Setting the in-plane stress of HfGe2 (Cmcm) through the biaxial strain in the (001) plane

Search over biaxial strain in the (001) plane for HfGe2 (Cmcm), target in-plane stress −1.80 GPa within 0.20 GPa, using PBEsol in GPAW. The settings are limited to -1, -0.5, +0.5 and +1 %.

At −1 % the result is −2.20 GPa.

Value too low. Because more stretching needs more tensile stress, the search moves to −0.5 %. Result: −1.10 GPa. No setting meets the target. The target of −1.80 GPa lies between the results for −1 % and −0.5 %, but neither is within tolerance. Closest is −1 %, with −2.20 GPa. A straight line between the two results reaches the target at about −0.82 %.